Share of Zn replaced by Cd and the band gap of LiZnAs (half-Heusler): locating a target value

The task is to find the share of Zn replaced by Cd at which LiZnAs (half-Heusler) has a band gap of 0.392 eV. A deviation of 0.030 eV is allowed. Each run is a calculation with PBEsol, done in CP2K. Calculations are available only at 0, 25, 50 and 100 %.

The first run is at 0 %. It gives 0.593 eV. Step 2. The value from the first run is too high. That run used an end setting, so all remaining settings lie on one side of it. We take 50 % next. The result is 0.168 eV. Draw a straight line through the last two results. It meets the target near 24 %. We run at 25 %, the closest setting. The result is 0.397 eV. The result lies within the tolerance. We are done after three runs.